Task: among 14 films with (110) faces, find one with a minimum direct gap of 5.355 eV ± 0.200 eV. Each candidate is calculated separately with r2SCAN in VASP 6.6.1. Previous calculations provide the mean nearest-neighbour distance for each candidate, shown in the table.

\begin{tabular}{lrrr}
\hline
candidate & crystal structure & film & mean nearest-neighbour distance (Å) \\
\hline
InCuSe2(110) & I-42d & 8.2 Å & 2.42 \\
Cd3SeS2(110) & Cmc2\_1 & 12.6 Å & 2.53 \\
MgTe(110) & rock salt & 4.2 Å & 2.72 \\
SrF2(110) & fluorite & 4.1 Å & 2.38 \\
Ba2YNbO6(110) & Fm-3m & 9.0 Å & 2.15 \\
SiGeO4(110) & I4\_1md & 4.3 Å & 1.73 \\
Li2SiO3(110) & Cmc2\_1 & 9.2 Å & 1.69 \\
BaO2(110) & I4/mmm & 10.7 Å & 1.89 \\
Al2InN3(110) & Cmc2\_1 & 14.7 Å & 1.91 \\
LiGaSe2(110) & I-42d & 4.2 Å & 2.47 \\
Al2AsP(110) & Pmn2\_1 & 3.4 Å & 2.31 \\
BeSe(110) & zinc blende & 3.7 Å & 2.13 \\
GaAs(110) & zinc blende & 6.0 Å & 2.44 \\
HgS(110) & zinc blende & 10.4 Å & 2.52 \\
\hline
\end{tabular}

Among films with (110) faces, a larger mean nearest-neighbour distance has mostly gone with a smaller minimum direct gap in earlier results, and the search uses this.

First run: Cd3SeS2(110), giving 1.958 eV.

Since that is too low, BaO2(110), with a smaller mean nearest-neighbour distance of 1.89 Å, is next. Result: 2.926 eV.

Below the target. Next is Li2SiO3(110), whose mean nearest-neighbour distance is smaller at 1.69 Å, with a result of 5.246 eV.

Li2SiO3(110) reaches 5.246 eV, close enough to 5.355 eV, and the search ends after three runs.